Adjustment of biaxial strain in the (001) plane toward a set in-plane stress for ZrO2 (P2_1/c)

The aim was to find the biaxial strain in the (001) plane at which the in-plane stress of ZrO2 (P2_1/c) reached 5.4 GPa, within 1.0 GPa. Calculations with PBEsol in Quantum ESPRESSO were used. Runs were possible only at -3, -1.5, +1.5 and +3 %.

The search started at −1.5 %, which gave −6.1 GPa. It is known that more stretching needs more tensile stress. Because the current value was too low, +3 % was chosen next. It gave 10.9 GPa. A straight line through the two latest runs gave about +1.5 % for the target, so the next run was at +1.5 %, the closest available. It gave 5.7 GPa. That met the target of 5.4 GPa within the tolerance, which closed the search.